I want to find the strain along [0001] under uniaxial stress at which the band gap of WMoSeS3 (P3m1) reaches 1.052 eV, within 0.010 eV, using HSE06@PBE calculations in GPAW 26.7.0. I used structures relaxed beforehand with PBE+D3(BJ). I can only run the calculations at -3.6, -2.4, -1.2 and 0 %.

Starting at -2.4 %, I get 0.975 eV. That is too low, and one run does not tell me which way to go, so I made a second run at -3.6 %. It gives 0.898 eV. By a straight line through the last two results, the target lies at about -1.2 %. I ran the nearest setting, -1.2 %, and got 1.051 eV. Close enough to 1.052 eV. Search done.

For the record, these are all the runs in the order they were made.

| strain (%) | band gap (eV) |
|---|---|
| -2.4 | 0.975 |
| -3.6 | 0.898 |
| -1.2 | 1.051 |